## Tuning the mean nearest-neighbour distance of HfTaAl3C4 (P-6m2) through the strain along [1-100] under uniaxial stress

The mean nearest-neighbour distance of HfTaAl3C4 (P-6m2) is to be brought to 2.069 Å, within 0.001 Å, by choice of the strain along [1-100] under uniaxial stress. Runs at several settings are calculated with SevenNet-l3i5 in SevenNet. Only the settings -1.6, -0.8, 0, +0.8 and +1.6 % can be used for the runs.

A first run at -0.8 % gives 2.076 Å. Because stretching a crystal usually moves its atoms apart, a value that is too high indicates on which side the next setting should lie. The setting -1.6 % was taken and yielded 2.070 Å. This result is accepted, as it falls within the tolerance of the target. The search required two runs.